## ZnSnAs2 (chalcopyrite): search over isotropic strain for a target volume per atom

Target for ZnSnAs2 (chalcopyrite): a volume per atom of 26.2 Å³, within 0.1 Å³. I change the isotropic strain and calculate each setting with PBEsol in the unnamed code. My runs have to be done at one of 0, +0.75, +1.5, +2.25 and +3 %.

First setting tried: 0 %. Result: 25.0 Å³. So far the result is too low. I know that a stretched lattice has more volume per atom, so the next setting to try was +1.5 %. It gave 26.2 Å³. That matches 26.2 Å³ within tolerance. Done.